For Al3AsP2 (P3m1), we look for the biaxial strain in the (0001) plane at which the volume per atom comes to 21.978 Å³ within 0.040 Å³. All runs use PBE and are done in Quantum ESPRESSO. Runs can be done at 0, +0.8, +1.6 and +2.4 %, but not at any setting in between or beyond.

At 0 %, the first result is 21.722 Å³.
The current result is too low. Given that stretching a crystal usually gives it more volume, the setting +1.6 % is the sensible next step, and it yields 22.248 Å³.
A straight line through the last two runs reaches the target at about +0.78 %. The nearest available setting is +0.8 %, which gives 21.983 Å³.
That falls close enough to 21.978 Å³, and the search is done.

The table below lists every run described above, in the order in which they were made.

| strain (%) | volume per atom (Å³) |
|---|---|
| 0 | 21.722 |
| 1.6 | 22.248 |
| 0.8 | 21.983 |